The mean nearest-neighbour distance of Sr2NCl (R-3m) depends on the biaxial strain in the (0001) plane. The setting at which it reaches 2.7352 Å, within 0.0020 Å, is located here by calculations with CHGNet 0.3.0+D3(BJ) in the chgnet package. Only the settings -2, -1, 0, +1 and +2 % are accessible to calculation.

The search begins at 0 %, where the value obtained is 2.7256 Å. The next run uses +1 % and gives 2.7365 Å. This setting was chosen because the value so far was too low, and stretching a crystal usually moves its atoms apart. This result agrees with the target of 2.7352 Å within the tolerance, and the search ends after two runs. Interpolated between the runs, the exact target of 2.7352 Å lies at approximately +0.88 %.